**Search over biaxial strain in the (001) plane for the wanted band gap of RbCr5S8 (C2/m)**

The question for RbCr5S8 (C2/m) is at which biaxial strain in the (001) plane its band gap reaches 0.19 eV, within 0.01 eV. We are answering it with AM05 calculations in SIESTA. For the geometry, we relied on structures relaxed earlier with r2SCAN. The available settings are 0, +0.5, +1 and +1.5 %, and nothing in between can be run.

Starting from +1.5 %, we get 0.29 eV. A value that is too high from the very end of the range narrows things down to one side. Our next run therefore used +0.5 %, and it returned 0.23 eV. Following a straight line through the last two runs, the target should be near -0.17 %. At 0 %, the nearest setting available, we get 0.19 eV. This is close enough to the target of 0.19 eV, and we stop after three runs.